Target: a transverse strain of -0.58 % for ZnCdO2 (P-4m2), within 0.05 %. Parameter: strain along [100] under uniaxial stress. Method: PBE in GPAW 26.7.0. Only the settings -1.5, -0.75, +0.75 and +1.5 % can be run.

A first calculation at -0.75 % yields 0.27 %.

The current result is too high. Since a crystal that is stretched in one direction usually shrinks across it, the next run uses +1.5 %, on the side this indicates. It gives -0.55 %.

The deviation from the target is within the tolerance, which ends the search.